### Searching crystals of space group Cm that contain sulfur for a target volume per atom

Which of 15 crystals of space group Cm that contain sulfur has a volume per atom of 26.134 Å³, within 0.300 Å³? The volume per atom is calculated with rev-vdW-DF2 in VASP 6.6.1 for one candidate at a time. Already known for each candidate is the mean atomic mass, given in the following table.

| candidate | mean atomic mass (u) |
|---|---|
| Ga8Te2Se3S3 | 72 |
| SiTe3S | 89 |
| Bi2Sb2TeSe3S2 | 109 |
| In8Te2Se3S3 | 94 |
| GeTe3S | 97 |
| WMoTe2S2 | 100 |
| Mn2P2Se3S3 | 50 |
| Zr2Se3S | 75 |
| GaIn3S4 | 68 |
| VWMoS6 | 58 |
| In2SeS | 85 |
| Sn8Se7S | 96 |
| Ga2In2Te2SeS | 92 |
| Sn2SeS | 87 |
| Al8Te2Se3S3 | 50 |

The choice is guided by earlier results for crystals of space group Cm that contain sulfur: in these, a higher mean atomic mass mostly comes with a larger volume per atom.

For Zr2Se3S, the first candidate, the result is 24.536 Å³. Too low a result calls for a higher mean atomic mass, and In2SeS, with 85 u, gives 25.291 Å³. By a linear estimate from the last two results, the target corresponds to a mean atomic mass of about 96 u. The closest remaining candidate, Sn8Se7S at 96 u, gives 26.937 Å³. On a straight line through the two latest results, the target lies near a mean atomic mass of 91 u. Among the remaining candidates, Ga2In2Te2SeS (92 u) is closest and yields 29.537 Å³. With Ga2In2Te2SeS, the result moved further from the target, against the guide, so the mean atomic mass alone does not settle the matter. The search goes on. Next, because the value is too high, comes Sn2SeS, whose mean atomic mass of 87 u is lower. Its result is 26.047 Å³. Since this is within the tolerance of the target value, this crystal is the one that was looked for, found after five runs.